Problem: 12 crystals of space group P-4m2 are candidates for a lattice thermal conductivity at 300 K of 40 W/(m K), within 1 W/(m K). We calculate them one by one with PBEsol in VASP. Start from Debye temperature, known for each candidate from earlier calculations.

```
candidate	elastic Debye temperature (K)
Al3InP4	439
Cd2SeS	199
AlGa2InAs4	311
In2SbP	228
ZnSnAs2	270
ZnBeSe2	341
YInN2	316
MgZnO2	463
Be4Te3Se	352
In3AsP2	274
ZnHgS2	231
InAlSb2	231
```

Guide: in earlier results for crystals of space group P-4m2, the lattice thermal conductivity at 300 K is mostly higher where the Debye temperature is higher. Calculating ZnHgS2 first yields a lattice thermal conductivity at 300 K of 4 W/(m K). This is too low, so a crystal with a higher Debye temperature comes next: MgZnO2, with a Debye temperature of 463 K. It gives 40 W/(m K). Its value matches 40 W/(m K) within the tolerance, so this is the crystal looked for.